Calculations with UPET at the PET-OMat-S level were used to find the biaxial strain in the (001) plane for which the mean nearest-neighbour distance of La2PtSi6 (Amm2) lies within 0.001 Å of 2.536 Å. I could run the calculations only at the following settings: -2.4, -1.6, -0.8 and 0 %.

The starting point was 0 %, where the value came out as 2.540 Å. The last result was too high, and because stretching a crystal usually moves its atoms apart, the following run used −0.8 %. It returned 2.535 Å. The result meets the target of 2.536 Å within the tolerance, which ended the search after two runs.